**Volume per atom of ZrMoN2 (P-3m1) as a function of biaxial strain in the (11-20) plane**

The biaxial strain in the (11-20) plane giving ZrMoN2 (P-3m1) a volume per atom of 11.45 Å³ (within 0.01 Å³) is sought. Each run uses PET-MAD-S 1.6 in UPET. Runs are available only at 0, +0.5, +1 and +1.5 %.

Initial setting 0 %, result 11.26 Å³. +0.5 % was chosen next because stretching a crystal usually gives it more volume and the value so far is too low. It gives 11.32 Å³. From a linear fit to the last two runs, target near +1.58 %. Closest setting +1.5 % gives 11.45 Å³. At +1.5 %: 11.45 Å³. Meets 11.45 Å³. Search closed after three runs.